# Screening crystals of four elements for Young's modulus

The search looks among 9 crystals of four elements for one with a Young's modulus of 76.9 GPa, within 6.0 GPa. Candidates are calculated one by one with SevenNet-0+D3(BJ) in SevenNet.

For each candidate, the formation energy is known from earlier calculations:

| candidate | structure | formation energy (eV/atom) |
|---|---|---|
| KScSn2O6 | Amm2 | -2.07 |
| Mg2HfGeO6 | R3 | -2.75 |
| AlGa3In2P6 | P3m1 | -0.33 |
| Ga3InSe2S2 | Pm | -0.62 |
| ZnBe2Cd3S6 | P1 | -0.82 |
| LiAgAu2Cl8 | P-1 | -0.71 |
| LuScSi2O7 | C2 | -3.33 |
| SrZnNF | P4/nmm | -1.64 |
| Li3PSe2S2 | Fmm2 | -0.89 |

For crystals of four elements, earlier results link the formation energy to the Young's modulus: where the formation energy is higher, the Young's modulus is mostly lower. The choice of candidates follows this.

Mg2HfGeO6 comes first and gives a Young's modulus of 196.6 GPa. Too high, so the search moves to a higher formation energy. Li3PSe2S2, with -0.89 eV/atom, gives 16.5 GPa. By a straight line through the two latest results, the target lies near a formation energy of -1.51 eV/atom. The nearest remaining candidate is SrZnNF, with -1.64 eV/atom, which gives 77.6 GPa. This is the crystal sought. The search took three runs.